Selecting among crystals of space group R3 that contain oxygen by mean nearest-neighbour distance

The aim here is to find which of 11 crystals of space group R3 that contain oxygen has a mean nearest-neighbour distance of 2.040 Å within 0.004 Å, calculating the mean nearest-neighbour distance with PET-OMat-S in UPET 0.3.1 for one candidate at a time. Each candidate's mean atomic mass, available before the search, appears in the table below.

| candidate | mean atomic mass (u) |
|---|---|
| MgZnSiGeO6 | 29 |
| ScMn2BiO6 | 46 |
| Ga3InO6 | 42 |
| Sc2CrFeO6 | 29 |
| TiRu2BiO6 | 55 |
| Ti2AlGaO6 | 29 |
| SrCrFeAsO6 | 37 |
| Al2RuBiO6 | 46 |
| ScGa2InO6 | 40 |
| Fe2RuBiO6 | 52 |
| HfZnCdGeO6 | 52 |

For crystals of space group R3 that contain oxygen, previous results indicate that the mean nearest-neighbour distance is mostly larger when the mean atomic mass is higher, and the search made use of this.

Starting with Al2RuBiO6, the calculation yields 1.953 Å.

The value is too low, which points to a crystal with a higher mean atomic mass, and TiRu2BiO6, whose mean atomic mass is 55 u, yields 2.037 Å.

With a result of 2.037 Å, TiRu2BiO6 meets the target of 2.040 Å, and the search ends after two runs.